Target: an electron affinity of 4.695 eV, within 0.050 eV, among 14 sheets that contain selenium. Candidates were calculated one by one with r2SCAN+rVV10 in VASP 6.6.1. The geometries used here come from an earlier relaxation with PBE+D3(BJ). Earlier calculations give the band gap of each candidate:

\begin{tabular}{lrr}
\hline
candidate & form & band gap (eV) \\
\hline
As2Se3 & 3 layers & 0.54 \\
HfSe2 & 4 layers & 0.67 \\
Bi2Se2S & parallel, Se over Se & 0.99 \\
Hf2TeSe3 & 2 layers & 0.15 \\
MoSe2 & turned 180°, Se over Mo & 1.21 \\
Bi2Sb2Te5Se & single layer & 0.95 \\
HfSeS & 3 layers & 0.89 \\
Pt2SnSe6 & 2 layers & 0.61 \\
MoSeS & single layer & 1.78 \\
Bi2Se3 & 3 layers & 0.59 \\
Sb2TeSe2 & 2 layers & 0.61 \\
Bi2TeSe2 & single layer & 1.52 \\
HfSn2Se6 & 2 layers & 0.55 \\
SnSe2 & 5 layers & 0.77 \\
\hline
\end{tabular}

Earlier results for sheets that contain selenium suggest that the electron affinity is mostly smaller where the band gap is larger, and the search uses this as a guide.

We began with MoSe2, which gives 4.066 eV. Too low. A smaller band gap should help, so Sb2TeSe2 (0.61 eV) comes next, giving 4.593 eV. From the last two runs, a linear estimate points to a band gap of about 0.49 eV. As2Se3, with 0.54 eV, is closest among the rest and yields 4.657 eV. So this is the one, and the search is complete after three runs.